Which of 11 crystals that contain barium has a minimum direct gap of 6.44 eV, within 0.20 eV? The minimum direct gap is calculated with HSE06@PBE in GPAW for one candidate at a time. The geometries come from an earlier relaxation with r2SCAN. Below, each candidate is listed with its mean atomic mass, which is already known.

```
candidate,structure,mean atomic mass (u)
BaSrHf2O6,Imm2,68
Ba3Si6N2O12,P-3,35
BaCdPF,P4/nmm,75
BaSn2PbO6,Pmm2,68
Ba2LaNbO6,C2/m,60
Ba3AlPO7,P6_3mc,48
Ba2NF,R-3m,77
Ba2YInSe5,Cmc2_1,97
BaNb2Al2Pb3O12,I4mm,60
BaSe2,C2/c,98
BaCaHf2O6,Amm2,63
```

Since earlier results for crystals that contain barium mostly pair a higher mean atomic mass with a smaller minimum direct gap, the candidates are chosen accordingly.

For Ba2LaNbO6, the first candidate, the calculated minimum direct gap is 5.14 eV. To raise the value, a crystal with a lower mean atomic mass is needed. Ba3AlPO7, with 48 u, gives 4.95 eV. The result for Ba3AlPO7 moved away from the target, against the rule of thumb, so the mean atomic mass is not all that counts. The search goes on. Since the value is too low, Ba3Si6N2O12 is chosen next for its lower mean atomic mass of 35 u. It yields 6.58 eV. With this result the search is complete after three runs, and this crystal is the one sought.